### Selection from crystals that contain tantalum by shear modulus

The shear modulus is to be calculated, candidate by candidate, for 14 crystals that contain tantalum until one matches 101 GPa within 3 GPa. All runs use SevenNet-0 in SevenNet.

Previous calculations provide the following values of volume per atom for the candidates:

| candidate | structure | volume per atom (Å³) |
|---|---|---|
| TaSi4C5 | R3m | 11.145 |
| TaNbW2Mo2 | Amm2 | 16.740 |
| K2TaVS6 | P4/mmm | 21.763 |
| TaNbV4 | F-43m | 15.140 |
| TaSi2C3 | P3m1 | 11.662 |
| ZrTaSi4 | C2/m | 15.869 |
| Sc2TaNbAgAu | Cm | 19.591 |
| NaLiTa2O6 | Cmmm | 11.937 |
| Ca3Ta4SnO14 | R-3m | 13.494 |
| TiTa4WC6 | C2/m | 10.959 |
| HfTaC | R3m | 15.125 |
| TaAlCoNi | P4mm | 12.950 |
| Ta2V2Si4AsP3 | I4mm | 14.577 |
| Ta6CN2 | P312 | 13.732 |

Guided by earlier results for crystals that contain tantalum, in which the shear modulus is mostly lower where the volume per atom is larger, the search proceeds accordingly.

Starting with Ta2V2Si4AsP3, we obtain a shear modulus of 39 GPa.

This is too low, so a crystal with a smaller volume per atom follows: TaSi4C5, with 11.145 Å³. It gives 97 GPa.

The value is too low. Next comes TiTa4WC6, with a smaller volume per atom of 10.959 Å³, giving 102 GPa.

No further candidates need to be examined, since this crystal meets the tolerance.